**Finding the share of Al replaced by Ni that gives Al (R-3m) a target lattice parameter a**

At which share of Al replaced by Ni does the lattice parameter a of Al (R-3m) come to 4.316 Å, within 0.010 Å? Calculations with MACE-MPA-0 in MACE 0.3.16 answer this. At present, the runs are limited to 0, 33.3, 50, 83.3 and 100 %.

A first calculation at 33.3 % yields 4.580 Å. Too high so far. A single point cannot tell which way the value moves, so another run is made at 83.3 %, giving 4.342 Å. That step moved in the right direction without reaching the target. A run at 100 %, further on, gives 4.313 Å. This is within the tolerance, so the search ends here.